At which pressure does the mean nearest-neighbour distance of IrSn2 (fluorite) come to 2.790 Å, within 0.001 Å? We answered this with PW91 calculations in SIESTA. Only 0, 1, 2 and 3 GPa are available as settings for the runs.

A first calculation at 0 GPa yields 2.798 Å. It is known that pressure usually brings the atoms closer together. The result so far was too high, so the next setting was 1 GPa. This gave 2.790 Å. The search stops here, since the result matches 2.790 Å within the tolerance.